## Determination of the share of La replaced by Bi at which LaInO3 (Pnma) attains a specified density

The share of La replaced by Bi at which the density of LaInO3 (Pnma) reaches 8.864 g/cm³, within 0.090 g/cm³, is sought. It is determined by calculations with PBEsol in VASP. The available settings are restricted to 0, 25, 50, 75 and 100 %.

Starting at 75 %, the calculation yields 8.563 g/cm³. Too low a value is obtained, and with one run alone the direction cannot be judged. A second run at 25 % gives 7.637 g/cm³. A linear estimate from the last two results places the target near 91 %. The closest setting available is 100 %, which yields 9.037 g/cm³. No available setting gives a result within the tolerance. The target of 8.864 g/cm³ lies between the results for 75 % and 100 %, which are neighbouring settings, but neither result is close enough. The closest is obtained at 100 %, with 9.037 g/cm³. A straight line between the two results reaches the target at about 91 %.